PET-OMat-S+D3(BJ) calculations in UPET 0.3.1 are used to find, among 13 point defects in crystals that contain molybdenum, one with a change in volume per atom of -0.83 %. A result within 0.10 % counts as a match. Candidates are calculated one by one. Below is the distance to the site's neighbours for every candidate. These values were calculated earlier.

```
candidate,crystal structure,defect,mean distance to neighbours (Å)
MoSeS,P-6m2,12.5% P,2.450
WMoSe3S,P3m1,"I-doped, cell of 24 atoms",2.754
Mo2TeSe3,P3m1,"Sb-doped, −1.5% biaxial strain in the (0001) plane, cell of 24 atoms",2.736
W2Mo2Se7S,Cm,25% V,2.478
W2Mo2Se5S3,P3m1,"Bi-doped, cell of 36 atoms",2.815
MoTeSe,P-6m2,"Sb-doped, cell of 24 atoms",2.751
Mo4SeS7,P3m1,3.57% N,2.018
Mo4Te2SeS5,P3m1,25% Bi,2.712
WMo3SeS7,P3m1,16.7% Re,2.399
Mo2TeS3,P3m1,"Sb-doped, cell of 24 atoms",2.782
W3MoS8,Pmm2,"As-doped, cell of 24 atoms",2.564
Mo2Se3S,P3m1,"Cl-doped, cell of 24 atoms",2.479
W3MoSe3S5,Cm,10% P,2.450
```

Within point defects in crystals that contain molybdenum, the change in volume per atom is mostly larger where the distance to the site's neighbours is larger. Earlier results show this trend. It guides which candidate comes next.

First candidate: Bi-doped W2Mo2Se5S3, with a change in volume per atom of 2.75 %. The result is above the target. The next candidate should have a smaller distance to the site's neighbours. MoSeS with 12.5% P, at 2.450 Å, gives -0.78 %. This crystal is the match. The search took two runs.